## TeSe (P4/mmm): volume per atom as controlled by strain along [110] under uniaxial stress

Using PBEsol in SIESTA, the strain along [110] under uniaxial stress was adjusted from run to run to bring the volume per atom of TeSe (P4/mmm) to 26.697 Å³, within 0.010 Å³. The available settings are limited to -2.25, -1.5, -0.75 and 0 %.

A first calculation at 0 % returns 26.963 Å³. The value so far is too high. Since stretching a crystal usually gives it more volume, the next run used -1.5 %, which gave 26.822 Å³. Drawing a straight line through the last two results puts the target near -2.83 %. At -2.25 %, the nearest setting available, the value is 26.691 Å³. The setting -2.25 % gives 26.691 Å³, which is close enough to 26.697 Å³. This concludes the search, after three runs.

Below is a complete list of the runs described in this section, in chronological order.

```
strain (%)  volume per atom (Å³)
0                         26.963
-1.5                      26.822
-2.25                     26.691
```